The task: find the pressure at which In2Ag (I4/mmm) has a Fermi velocity of 11.538 ×10⁵ m/s, to within 0.006 ×10⁵ m/s. Each run is a PBE calculation in GPAW. Keep in mind that runs can be done at 0, 0.5, 1, 1.5 and 2 GPa and nowhere in between.

The first run, at 0 GPa, gives 11.458 ×10⁵ m/s.

The first result, taken at an end of the range, was too low. That leaves settings on one side only, so we go on with 1 GPa, which yields 11.535 ×10⁵ m/s. That is close enough to the target of 11.538 ×10⁵ m/s, and we are done after two runs.